The aim is to find the biaxial strain in the (11-20) plane that gives Na2Hf3Cl8 (R3m) a volume per atom of 22.7 Å³, within 0.1 Å³. This is worked out with a series of calculations using PBEsol in VASP 6.6.1. Only 0, +1.5, +3 and +4.5 % are available as settings for the runs.

At +1.5 %, the first calculation comes out at 22.9 Å³. The value so far is too high. Since stretching a crystal usually gives it more volume, the next setting to try is 0 %, which gives 22.4 Å³. Neither 0 % nor +1.5 % works. These neighbouring settings give results on either side of the target of 22.7 Å³, but both fall outside the tolerance. The best we can do is +1.5 %, which gives 22.9 Å³, while a straight line between the two results crosses the target at about +0.9 %.